## Search among crystals that contain gallium for a set band gap

Search among 10 crystals that contain gallium for a band gap of 1.522 eV, tolerance 0.100 eV. Method: PBEsol+D3 in GPAW, one candidate per run.

The candidates and their mean nearest-neighbour distance, as found in earlier calculations, are as follows.

<table>
<tr><th>candidate</th><th>structure</th><th>mean nearest-neighbour distance (Å)</th></tr>
<tr><td>Al2GaAs3</td><td>P3m1</td><td>2.4477</td></tr>
<tr><td>GaAlP2</td><td>Pmn2_1</td><td>2.3582</td></tr>
<tr><td>GaBP2</td><td>R3m</td><td>2.0677</td></tr>
<tr><td>GaS</td><td>rock salt</td><td>2.5758</td></tr>
<tr><td>Al2GaP3</td><td>P3m1</td><td>2.3587</td></tr>
<tr><td>Al5GaN6</td><td>P3m1</td><td>1.9001</td></tr>
<tr><td>Ga3BN4</td><td>P-43m</td><td>1.7497</td></tr>
<tr><td>Ga4SbN3</td><td>P-43m</td><td>2.1080</td></tr>
<tr><td>Ga6AsP5</td><td>P3m1</td><td>2.3721</td></tr>
<tr><td>GaTlTeSe</td><td>R3m</td><td>2.6352</td></tr>
</table>

Earlier results for crystals that contain gallium show that a larger mean nearest-neighbour distance mostly goes with a smaller band gap. This guides the choice. Ga3BN4 is calculated first and gives 2.375 eV. Too high. Next is a crystal with a larger mean nearest-neighbour distance: Al5GaN6, at 1.9001 Å. It gives 3.393 eV. For Al5GaN6 the result moved away from the target. The mean nearest-neighbour distance is a rough guide only. We continue. Since the result is above the target, the next candidate should have a larger mean nearest-neighbour distance. We choose Ga6AsP5 (2.3721 Å), which gives 1.020 eV. A linear estimate puts the target at about 2.2723 Å in mean nearest-neighbour distance. The nearest candidate left is GaAlP2, with 2.3582 Å. Result: 1.452 eV. This crystal fits the target 1.522 eV. The search ends here, after four runs.